Calculations with PBEsol in CP2K are used to find, among 9 crystals that contain hafnium, a crystal whose band gap equals 2.39 eV to within 0.09 eV. Only one candidate is calculated at a time. The crystal structures were relaxed beforehand with r2SCAN.

Known values of the mean atomic mass are collected for every candidate in the table below.

| candidate | structure | mean atomic mass (u) |
|---|---|---|
| HfPbSb2S2 | P4mm | 116 |
| LaHfNO2 | I2_12_12_1 | 73 |
| LiHf2BiO6 | Fm-3m | 67 |
| Hf3Ti2TaN6 | C2/m | 75 |
| Hf3Nb2C2N3 | Imm2 | 79 |
| Zr3HfO8 | P1 | 48 |
| ZrHfTi2O8 | Amm2 | 41 |
| Hf2N2O | P-3m1 | 80 |
| HfWSi2 | Pmc2_1 | 105 |

The choice of the next candidate was guided by earlier results for crystals that contain hafnium, according to which the band gap mostly falls as the mean atomic mass rises. The first candidate is Hf2N2O, for which a band gap of 1.81 eV is obtained. Since the value is too low, the search moves to a lower mean atomic mass. For LaHfNO2, with 73 u, 2.34 eV is obtained. As this value lies within the tolerance of the target, the search among the crystals was concluded with this candidate.